Memo: which of the crystals of space group P3m1 that contain arsenic meets the wanted lattice parameter a

This memo covers a search through 10 crystals of space group P3m1 that contain arsenic for a lattice parameter a of 4.203 Å, with a tolerance of 0.040 Å. I run SevenNet-0 calculations in SevenNet on one candidate at a time.

For each candidate I already have the mean atomic mass:

```
candidate	mean atomic mass (u)
AlIn2AsN2	59.93
Cd2AsBr	94.91
AlInAs2	72.91
Ga3AlAs4	66.98
GaInAsP	72.61
In2AsP	83.88
GaB3Sb2As2	61.94
AlB3As2N2	29.66
In3As2N	84.72
AlGaAsN	46.41
```

My choice follows a trend from earlier results for crystals of space group P3m1 that contain arsenic: a higher mean atomic mass mostly means a larger lattice parameter a.

1. I began with In2AsP. Its lattice parameter a comes out as 4.279 Å.
2. Since the result is above the target, I picked a crystal with a lower mean atomic mass: AlInAs2, at 72.91 u. It gives 4.197 Å.

The result meets the target value 4.203 Å, so this is the crystal I was looking for.